# The effective hole mass of Mg2SiSnN4 (I-4) as a function of the biaxial strain in the (001) plane

At which biaxial strain in the (001) plane does the effective hole mass of Mg2SiSnN4 (I-4) come to 0.997 mₑ, within 0.010 mₑ? This question is answered here with PBEsol calculations in VASP 6.6.1. Only the settings -2, -1, 0, +1 and +2 % were available for the runs.

The search begins at 0 %, where the result is 1.062 mₑ. This is too high, and one run alone does not show which way to go, so a second run was made at +1 %, which gives 1.024 mₑ. From a linear estimate based on the last two runs, the target should be reached at about +1.7 %. Running at the nearest available setting, +2 %, gives 0.992 mₑ. Since this result lies within the tolerance, the search was complete after three runs.